Find the biaxial strain in the (001) plane that brings the in-plane stress of Al4CoCu2Ir (P4mm) to 2.282 GPa within 0.400 GPa. Calculations use PET-OMat-S in UPET. Calculations can only be run at the following settings: -2.4, -1.2, +1.2 and +2.4 %.

We start at -2.4 % and obtain -3.448 GPa. The current result is too low. Given that more stretching needs more tensile stress, +1.2 % is the sensible next choice, and it yields 2.257 GPa. That lies within the tolerance, and the search is complete after two runs.